Effective hole mass target across crystals of three elements

Goal: among 12 crystals of three elements, find one with an effective hole mass of 2.79 mₑ, within 0.08 mₑ. Effective hole mass is calculated one candidate at a time with PBE in Quantum ESPRESSO 7.5. The crystal structures used here had been relaxed with PBEsol. Band gap of the candidates, from earlier calculations:

| candidate | band gap (eV) |
|---|---|
| Cd2SeS (P3m1) | 0.75 |
| RbLaS2 (R-3m) | 2.62 |
| CaPbTe2 (R-3m) | 1.48 |
| Zn4TeSe3 (P3m1) | 0.60 |
| Zn3CdO4 (P-43m) | 0.40 |
| LiBiO3 (R3c) | 0.80 |
| YPO4 (I4_1/amd) | 6.07 |
| Y2Se2S (P-6m2) | 0.85 |
| ScTaO4 (I-4m2) | 2.81 |
| Ti3SiO8 (Cmmm) | 1.61 |
| In4SeS3 (Pm) | 0.73 |
| Al3Sb2As (P3m1) | 0.43 |

Guide for the selection: in earlier results for crystals of three elements, band gaps and effective hole masses mostly rise together.

Starting with CaPbTe2, the effective hole mass comes out as 0.25 mₑ. The result is below target, so YPO4, with a larger band gap of 6.07 eV, is next. It gives 2.83 mₑ. 2.83 mₑ for YPO4 is within tolerance. Two runs in all.